**Screening sheets that contain indium by band gap**

Among 12 sheets that contain indium, I looked for one with a band gap of 0.872 eV, within 0.050 eV. I calculated the band gap with PBE+D3(BJ) in GPAW, one candidate at a time.

Here are the candidates with their mean nearest-neighbour distance, as found in earlier calculations:

```
candidate                           form  mean nearest-neighbour distance (Å)
InS               turned 180°, S over In                                 2.53
AlInO3                      single layer                                 1.98
YInCl2              parallel, Cl over Cl                                 2.74
GaIn2Te4                        2 layers                                 2.78
In2SeS            turned 180°, S over Se                                 2.59
AlInCdS4     parallel, S over a deeper S                                 2.38
In2TeSe          turned 180°, Se over Te                                 2.75
GaIn5Se5S                       2 layers                                 2.58
InP                         single layer                                 2.68
InSb3Te3Se3                     2 layers                                 2.85
InBiPBr          turned 180°, Bi over In                                 2.84
Ga2In4TeSe5                 single layer                                 2.60
```

Earlier results show that, among sheets that contain indium, a larger mean nearest-neighbour distance mostly goes with a smaller band gap. This guided which candidate I tried next.

I started with GaIn2Te4, whose band gap came out as 0.000 eV.

That is too low, so I moved to a crystal with a smaller mean nearest-neighbour distance: AlInCdS4, at 2.38 Å. It gave 0.862 eV.

That matches the target of 0.872 eV within the tolerance, which makes this crystal the one sought. The search took two runs.